This search looks for a Young's modulus of 72 GPa, within 8 GPa, among 15 crystals that contain aluminium, calculating one candidate at a time with SevenNet-l3i5 in SevenNet 0.13.0.

For each candidate, the mean nearest-neighbour distance from earlier calculations is as follows:

| candidate | structure | mean nearest-neighbour distance (Å) |
|---|---|---|
| TiAl9Ni2Pt3 | R3 | 2.52 |
| ScAlGaN3 | Cm | 1.94 |
| Al6PN5 | Cm | 1.94 |
| Al2GaB3N6 | P3m1 | 1.67 |
| LaAlO3 | cubic perovskite | 2.06 |
| VAl2Ge | P4/mmm | 2.75 |
| Al3NiPtIr | P4mm | 2.57 |
| Ba2TaAlO6 | Fm-3m | 2.17 |
| V6AlAs | Pm-3 | 2.46 |
| VAl3O6 | R-3 | 1.89 |
| AlCo2 | P-3m1 | 2.45 |
| AlGa2InSb2As2 | Cm | 2.57 |
| AlW4S8 | F-43m | 2.35 |
| Al3AsPN | P3m1 | 2.16 |
| Al2Co2Cu | I4/mmm | 2.48 |

For crystals that contain aluminium, earlier results show mean nearest-neighbour distance and Young's modulus mostly moving in opposite directions. A larger mean nearest-neighbour distance therefore points to a lower Young's modulus.

For TiAl9Ni2Pt3, the first candidate, the Young's modulus comes out as 102 GPa.

Since the result lies above the target, Al3NiPtIr comes next, with a larger mean nearest-neighbour distance of 2.57 Å. Its value is 77 GPa.

After two runs, Al3NiPtIr gives 77 GPa, meeting the target.